### Screening crystals of two elements by maximum zone-centre phonon frequency without LO shift

Which of 8 crystals of two elements has a maximum zone-centre phonon frequency without LO shift of 166.37 cm⁻¹, within 6.00 cm⁻¹? We calculate the maximum zone-centre phonon frequency without LO shift candidate by candidate with SevenNet-l3i5 in SevenNet.

The following table gives the mean nearest-neighbour distance of the candidates, as obtained in earlier calculations.

| candidate | structure | mean nearest-neighbour distance (Å) |
|---|---|---|
| NaAu2 | cubic Laves | 2.98 |
| TaAl | P4/mmm | 2.87 |
| Al3Mo | I4/mmm | 2.69 |
| Na3Bi | P6_3/mmc | 3.21 |
| PtSi4 | Ccce | 2.42 |
| Co5Ir | C2/m | 2.49 |
| MgRh | CsCl type | 2.71 |
| Co5Pd3 | Pm | 2.50 |

Among crystals of two elements, a larger mean nearest-neighbour distance has mostly gone together with a lower maximum zone-centre phonon frequency without LO shift in earlier results, and the search makes use of this.

We begin with MgRh and find 230.39 cm⁻¹. Since the result is too high, we go to a larger mean nearest-neighbour distance: NaAu2, at 2.98 Å, gives 185.53 cm⁻¹. Too high. Next comes Na3Bi, with a larger mean nearest-neighbour distance of 3.21 Å. We obtain 170.41 cm⁻¹. The value meets the target of 166.37 cm⁻¹ within the tolerance, so this crystal is the one we want.